Finding the strain along [110] under uniaxial stress that gives SiC (zinc blende) a set transverse strain

The task was to find the strain along [110] under uniaxial stress that brought the transverse strain of SiC (zinc blende) to 0.33 %, within 0.04 %. Calculations were done with MS2 in VASP 6.6.1. The search was limited to the settings for which runs were possible, namely -2.4, -1.2, +1.2 and +2.4 %.

At +1.2 %, the first result was −0.18 %.

So far the value had been too low. As a crystal that is stretched in one direction usually shrinks across it, the search continued at −1.2 %, where the result was 0.18 %.

Following a straight line through the previous two runs to about −2.2 %, we ran at the nearest setting, −2.4 %, and obtained 0.35 %.

This met the target of 0.33 % within the tolerance after three runs in total.